The density of NaSr2SiI (P4mm) depends on the strain along [001] under uniaxial stress. We look for the strain along [001] under uniaxial stress at which it equals 2.72 g/cm³, within 0.01 g/cm³. All runs use PET-OMat-S in UPET 0.3.1. Runs are possible only at the settings -2, -1, 0, +1 and +2 %.

Start with a run at +2 %. This gives 2.62 g/cm³. Physics helps here: stretching a crystal usually lowers its density. The current value is too low. So we move to +1 %. Its result is 2.64 g/cm³. A straight line through the last two runs reaches the target at about -3.0 %. The nearest available setting is -2 %. It gives 2.72 g/cm³. This is within the tolerance. The search ends here.